Finding the biaxial strain in its plane that gives Mg2H2O3 (single layer) a set ionisation energy

This section looks at the ionisation energy of Mg2H2O3 (single layer). We look for the biaxial strain in its plane where it equals 5.21 eV, within 0.01 eV. All runs use HSE06@PBE in GPAW 26.7.0. The crystal structures were relaxed with PBEsol before these calculations. The runs are limited to 0, +0.75, +1.5 and +3 %.

The first run is at +1.5 %. It gives 5.16 eV. The result is too low. One run is not enough to show the direction. So we also run at 0 %, which gives 5.11 eV. From the last two runs, a straight line puts the target near +3.00 %. We use +3 %, which is nearest. This gives 5.20 eV. This result is within the tolerance. The search took three runs in total.